# Search for a target surface energy among films that contain vanadium

Which of 13 films that contain vanadium has a surface energy of 1.081 J/m², within 0.100 J/m²? The surface energy is calculated for one candidate at a time with PBEsol in VASP 6.6.1.

For each candidate, the mean nearest-neighbour distance from earlier calculations is as follows.

```
candidate        crystal structure    film  mean nearest-neighbour distance (Å)
TaVC2(110)                  P4/mmm   8.6 Å                               2.0605
Ti5VC6(010)                   C2/m   4.5 Å                               2.0775
VNi3(100)                   I4/mmm   5.2 Å                               2.4097
TiVO4(010)                    Cmmm   6.5 Å                               1.8356
TaNbVC3(010)                  Imm2   8.7 Å                               2.0761
VMoN2(10-10)                 P-3m1   7.2 Å                               2.0148
NbVO4(100)                   I-4m2   5.8 Å                               1.8820
LiVO2(11-20)                  R-3m   5.5 Å                               1.8890
VO2(001)                      Pnma  12.6 Å                               1.8019
VNi2(001)                     Immm   3.8 Å                               2.4972
V2WC3(10-10)                 P-62c  12.8 Å                               2.0612
V3Co2RuSi3(100)               Imm2   5.8 Å                               2.2781
Nb3V(100)                     Pmma   8.0 Å                               2.6058
```

The choice is guided by earlier results for films that contain vanadium, in which the surface energy is mostly higher where the mean nearest-neighbour distance is larger.

1. The first candidate, Ti5VC6(010), gives a surface energy of 3.922 J/m².
2. The value is too high. VO2(001) is calculated next, because its mean nearest-neighbour distance of 1.8019 Å is smaller. The result is 1.088 J/m².

The search ends here, as this crystal fulfils the requirement.